In this example, the question is which of 11 crystals of space group Cm has a formation energy of −2.813 eV/atom, within 0.100 eV/atom. We calculate the formation energy for one candidate at a time, using SevenNet-l3i5 in SevenNet 0.13.0. The following table shows the mean atomic mass of each candidate, known in advance.

```
candidate,mean atomic mass (u)
ZrTi3O8,30.2
Al3Ga2InP6,43.4
InPtRuSb,133.2
Mg3ZnSe4,56.8
Sc2SiGeO7,27.5
Al3Ga3As5P,58.0
AlGa4InN6,42.1
Zn4CdGeO6,45.2
AlGa2InSb3As,90.2
Si5Ge3Sn4,69.4
Sc4AlGa3In2N10,39.3
```

What do earlier results for crystals of space group Cm tell us? Mostly, a higher mean atomic mass goes together with a higher formation energy, and we will let this guide the choice.

We begin with Zn4CdGeO6. Its calculated formation energy is −1.231 eV/atom. The value lies above the target. A crystal with a lower mean atomic mass is therefore next: Sc2SiGeO7, whose mean atomic mass is 27.5 u. It gives −2.846 eV/atom. This crystal matches the target, which ends the search after two runs.